## Setting the pressure to hit a target mean nearest-neighbour distance for PbO2 (rutile)

To find the pressure that gives PbO2 (rutile) a mean nearest-neighbour distance of 2.1507 Å (within 0.0020 Å), I ran GPAW 26.7.0 with r2SCAN at several settings. The calculations can only be done at 0, 1.5, 3 and 6 GPa, so those are the values to pick from.

The first run, at 0 GPa, gave 2.1620 Å. We are too high at this point. It is known that pressure usually brings the atoms closer together. That points to 3 GPa, which gives 2.1387 Å. A straight line through the two latest results hits the target near 1.5 GPa. The nearest setting is 1.5 GPa, and there the result was 2.1498 Å. This lies within the tolerance of the target. The search took three runs.

Below is each run I described, in the same order.

| pressure (GPa) | mean nearest-neighbour distance (Å) |
|---|---|
| 0 | 2.1620 |
| 3 | 2.1387 |
| 1.5 | 2.1498 |